I wanted to find the share of Si replaced by Ge at which Si (diamond) has a volume per atom of 23.9 Å³, give or take 0.2 Å³, and used PBE in Quantum ESPRESSO 7.5 to get there. The only settings I can do runs at are 0, 37.5, 50, 87.5 and 100 %.

At 0 % the first calculation gives 20.4 Å³. A run at one limit of the range gave a value that is too low. The search can only move inward from there. Next comes 37.5 %, with a result of 21.6 Å³. Right direction, not far enough. Going on to 50 % gives 22.0 Å³. That step went the right way but not far enough, so I went further, to 100 %. It gives 23.9 Å³. That falls inside the tolerance, and the search took four runs in total.